Problem: find the pressure for which the calculated mean nearest-neighbour distance of ScB2 (P6/mmm) lies within 0.0020 Å of 1.9911 Å. Method: LDA, in SIESTA. Only the following settings are available for runs: 0, 3, 6 and 12 GPa.

Starting at 0 GPa, we find 2.0247 Å.

The value so far is too high. Since pressure usually brings the atoms closer together, the next setting should be 6 GPa. The run at 6 GPa gives 2.0066 Å.

If the value changes linearly, the target lies at about 11.1 GPa. So we take 12 GPa, the nearest setting, and find 1.9908 Å.

We have reached the target of 1.9911 Å within the tolerance, which ends the search.